Calculations with PET-OMAD-S in UPET are made for one candidate at a time to find which of 11 crystals with the rock-salt structure has an elastic constant C12 of 53.3 GPa to within 7.0 GPa. The candidates and their mean nearest-neighbour distances, as obtained in earlier calculations, are listed here.

\begin{tabular}{lr}
\hline
candidate & mean nearest-neighbour distance (Å) \\
\hline
GaN & 2.11 \\
BN & 1.74 \\
PbS & 2.95 \\
PdSe & 2.60 \\
ZnTe & 2.83 \\
CsBr & 3.59 \\
KH & 2.80 \\
CaO & 2.38 \\
CsH & 3.13 \\
RbH & 2.97 \\
GeTe & 2.95 \\
\hline
\end{tabular}

For crystals with the rock-salt structure, earlier results link a larger mean nearest-neighbour distance to a mostly lower elastic constant C12. The next candidate is chosen on that basis. KH is calculated first and gives 5.6 GPa. Below target. The next candidate, PdSe, has a smaller mean nearest-neighbour distance of 2.60 Å and returns 56.0 GPa. That matches the target of 53.3 GPa, so this crystal is the one sought. The search is complete after two runs.